## Effect of thickness of a film with (100) faces on the mean nearest-neighbour distance of BaClF (P4/nmm)

The search determines the thickness of a film with (100) faces at which the mean nearest-neighbour distance of BaClF (P4/nmm) reaches 2.7495 Å to within 0.0030 Å, using PBE calculations in VASP. Values exist only at 4.4, 6.6, 8.9 and 11.1 Å, with no intermediate settings.

The first run, at 8.9 Å, gives 2.7617 Å.

This is too high, and the direction is not yet known, so a second run is made at 11.1 Å, giving 2.7845 Å.

Reversing direction, the next run at 4.4 Å yields 2.7227 Å.

As 4.4 Å and 8.9 Å bracket the target, the intermediate setting 6.6 Å is chosen, with 2.7486 Å.

As this lies within the tolerance, no further runs are needed. The search took four runs.